The volume per atom of Hf2Mo2CN3 (P-6m2) as a function of strain along [11-20] under uniaxial stress

The question is at which strain along [11-20] under uniaxial stress the volume per atom of Hf2Mo2CN3 (P-6m2) reaches 10.83 Å³, within 0.02 Å³. Calculations with PBEsol in VASP answer it. Calculations are available only at -3, -1.5, 0, +1.5 and +3 %, so the answer must be chosen from these settings.

A first calculation at -3 % yields 10.69 Å³.

The value so far is too low. Since stretching a crystal usually gives it more volume, the next run uses 0 %, which gives 10.87 Å³.

Between -3 % and 0 % the value passes the target, so the search continues at -1.5 %, which gives 10.78 Å³.

Neither -1.5 % nor 0 % reaches 10.83 Å³ within the tolerance, although their results enclose it and the two settings are neighbours. The better of them is 0 %, giving 10.87 Å³. A straight line between their results meets the target at about -0.7 %.